Which of 10 crystals of three elements has a band gap of 1.97 eV, within 0.10 eV? The band gap is calculated for one candidate at a time with SCAN in GPAW 26.7.0. All structures were taken after a relaxation with PBEsol. The table below gives the known mean atomic mass of every candidate.

| candidate | structure | mean atomic mass (u) |
|---|---|---|
| Na2HF | P4/mmm | 16.5 |
| YGaN2 | P3m1 | 46.7 |
| NaSnN | P6_3mc | 51.9 |
| TaAlO4 | P-4m2 | 45.3 |
| Li2ZrO3 | C2/c | 25.5 |
| ZnGa2Se4 | I-4 | 74.4 |
| Y3TaO7 | Cmcm | 50.9 |
| Y3PbC | Pm-3m | 97.2 |
| LiCuO2 | R-3m | 25.6 |
| SnSiO4 | Cmmm | 35.1 |

Earlier results for crystals of three elements show that those with a higher mean atomic mass mostly have a smaller band gap. This guides the choice among the candidates. Starting with Y3TaO7, we obtain a band gap of 3.95 eV. Since the value exceeds the target, ZnGa2Se4 follows, with a higher mean atomic mass of 74.4 u. It yields 1.94 eV. Its value matches the target of 1.97 eV within the tolerance, so this is the crystal the search looked for.